Calculations with the unnamed plane-wave code at the PBEsol level are used to find the biaxial strain in the (010) plane at which GeSn5 (Cm) has a volume per atom of 34.0 Å³ ± 0.1 Å³. The data set contains runs at 0, +1.2, +2.4 and +3.6 % and at no other settings.

A first calculation at 0 % gives 32.8 Å³. Value so far: too low. Physically, stretching a crystal usually gives it more volume. The search therefore moves to +2.4 %, with the result 33.6 Å³. A straight line through the last two runs reaches the target at about +3.6 %. The nearest available setting is +3.6 %, which gives 34.0 Å³. The result matches 34.0 Å³ within the tolerance. The search ends after three runs.